### Searching crystals of space group R3m for a wanted formation energy

The goal is to find, among 8 crystals of space group R3m, one with a formation energy of -0.32 eV/atom to within 0.01 eV/atom. We compute the formation energy candidate by candidate, using revPBE+D3 in SIESTA 5.4.2.

The table gives the mean atomic mass for all the candidates, known beforehand.

| candidate | mean atomic mass (u) |
|---|---|
| BiSb3Te6 | 134.0 |
| Bi2Sb2Se3S3 | 99.5 |
| CdHgS2 | 94.3 |
| BiSbTe2S | 123.6 |
| HgCdTe2 | 142.1 |
| HgCdSe2 | 117.7 |
| BiSb3S6 | 76.7 |
| BiSb3Se6 | 104.8 |

Because earlier results for crystals of space group R3m show a higher mean atomic mass mostly paired with a higher formation energy, the mean atomic mass guides which candidate to try.

First up is BiSb3Te6, at -0.17 eV/atom. That is too high, so a crystal with a lower mean atomic mass comes next: BiSb3Se6, with a mean atomic mass of 104.8 u. It gives -0.32 eV/atom. So the search is over, since this crystal is the one being looked for.